The task is to find the biaxial strain in the (001) plane at which AlGa2As2N (I-4m2) has a mean nearest-neighbour distance of 2.253 Å, to within 0.001 Å. I use PBEsol in Quantum ESPRESSO for the runs. The available settings are -1, 0, +1 and +2 %. I cannot run the calculation at any other value.

Starting at 0 %, I get 2.245 Å. So far the result has been too low. Stretching a crystal usually moves its atoms apart, which is why I chose +2 % for the next run. The result was 2.262 Å. Drawing a straight line through the last two points, I expect the target at about +0.9 %. The run at +1 %, the nearest setting, gives 2.253 Å. The search is complete after three runs, as the result falls within the tolerance.